# Searching crystals of three elements for a chosen formation energy

Here the question is which of 11 crystals of three elements reaches a formation energy of -0.70 eV/atom, within 0.05 eV/atom. We answer it by calculating one candidate after another with PBE in GPAW.

Each candidate's mean atomic mass is known in advance, as the following table shows.

| candidate | mean atomic mass (u) |
|---|---|
| AlNi2Mo (Heusler) | 60.1 |
| Ag2BrCl (Fd-3m) | 82.8 |
| Ca3Se2S (P3m1) | 51.7 |
| Al2NiPd (P2_1/m) | 54.8 |
| Ge3Sn2Pb3 (P3m1) | 134.6 |
| Pd2SiGe (P2_1/m) | 78.4 |
| ZnBeS2 (P3m1) | 34.6 |
| Ge2SeS (R-3m) | 64.1 |
| KCuCl2 (P4/mmm) | 43.4 |
| SrIn2Pt (Cmcm) | 128.1 |
| Si3Pb2C5 (P3m1) | 55.9 |

Among crystals of three elements, a higher mean atomic mass mostly goes with a higher formation energy, as earlier results show. The search uses this to pick candidates.

We begin with Si3Pb2C5 and obtain 0.68 eV/atom. To bring the result down, the next candidate is ZnBeS2, whose mean atomic mass of 34.6 u is lower. It gives -0.89 eV/atom. From the last two results, a linear estimate places the target at a mean atomic mass of about 37.2 u. We choose KCuCl2, whose mean atomic mass of 43.4 u is nearest, and obtain -0.92 eV/atom. The result for KCuCl2 moves away from the target, against the rule of thumb, so the mean atomic mass is not all that matters. The search goes on. Since the value is too low, the search moves to Al2NiPd, whose mean atomic mass is higher at 54.8 u. Its result is -0.69 eV/atom. The search therefore ends with this crystal, after four runs.